**A screen of crystals of three elements by effective electron mass**

The target is an effective electron mass of 0.528 mₑ, within 0.040 mₑ. There are 10 crystals of three elements to choose from. Candidates are calculated one by one, using GLLB-SC in GPAW. The crystal structures were relaxed beforehand with PBEsol. The table below shows the band gap for each candidate. These values come from earlier calculations.

| candidate | band gap (eV) |
|---|---|
| GeSn2N4 (Pm) | 1.654 |
| Mg4H5F3 (Imm2) | 8.259 |
| ZrHfO4 (P-4m2) | 7.403 |
| Si5PbN8 (F-43m) | 3.596 |
| BiSbSe3 (C2) | 1.001 |
| BaTeSe (Cc) | 1.091 |
| ZnSnP2 (I-42d) | 1.675 |
| NaSbF6 (Fm-3m) | 9.309 |
| Mg3CdS4 (P-43m) | 4.899 |
| CdPbF4 (P4/mmm) | 5.235 |

Earlier results for crystals of three elements show a trend. Those with a larger band gap mostly have a larger effective electron mass. This guides the choice. First comes BaTeSe. Its result is 0.148 mₑ. The value falls short. So the search moves to a larger band gap. Next is Mg3CdS4, with 4.899 eV. It yields 0.281 mₑ. This lies below the target. A larger band gap should help. CdPbF4 is taken next, with a band gap of 5.235 eV. The result is 0.541 mₑ. The search ends here. This crystal is the one sought.